We search 16 crystals that contain bismuth for one with a maximum zone-centre phonon frequency without LO shift of 627 cm⁻¹, within 10 cm⁻¹, and calculate the maximum zone-centre phonon frequency without LO shift with r2SCAN+D3(BJ) in VASP for one candidate at a time.

For each candidate, the mean nearest-neighbour distance is already known from earlier calculations:

| candidate | structure | mean nearest-neighbour distance (Å) |
|---|---|---|
| BiTeCl | P6_3mc | 2.986 |
| BiTeF | P6_3mc | 2.693 |
| BiSb7 | R3m | 2.926 |
| BiSbTe3 | P2/m | 3.047 |
| BiTeBr | Pnma | 3.007 |
| BiSBr | Pnma | 2.748 |
| BiBrO | P4/nmm | 2.609 |
| Bi2S3 | R-3m | 2.773 |
| Bi2Te3 | R-3m | 3.100 |
| Bi2Te2Se | R-3m | 3.052 |
| Bi2O3 | Fd-3m | 2.117 |
| BiSbTe3 | R3m | 3.060 |
| BiSbSe3 | R3m | 2.857 |
| BiSbTe2Se | P2/m | 3.001 |
| Bi4Te4SeS | P2/m | 3.031 |
| Bi4TeSe5 | Cm | 2.912 |

Earlier results for crystals that contain bismuth show that those with a larger mean nearest-neighbour distance mostly have a lower maximum zone-centre phonon frequency without LO shift, and this guides the choice. For Bi4Te4SeS, the first candidate, we get 184 cm⁻¹. Too low. We therefore turn to Bi2O3, whose mean nearest-neighbour distance is smaller at 2.117 Å, and obtain 631 cm⁻¹. With this result the crystal matches 627 cm⁻¹, and the search stops after two runs.